At which pressure does the maximum zone-centre phonon frequency without LO shift of Si2GeSn (P3m1) come to 447.95 cm⁻¹, within 2.00 cm⁻¹? The question was answered with GFN1-xTB calculations carried out in tblite. Runs are available at 0, 1, 2 and 4 GPa and at no other settings, which means the setting in question can only be one of these.

The search begins at 4 GPa, where the result is 468.86 cm⁻¹. With the first run placed at an extreme setting and its result too high, the remaining choices all lay on one side of it. The search therefore continued with 1 GPa, and the result there was 447.35 cm⁻¹. Since the value is within the tolerance, the search ends at this run, having used two runs in total. By interpolation between the runs, exactly 447.95 cm⁻¹ would fall at about 1.08 GPa.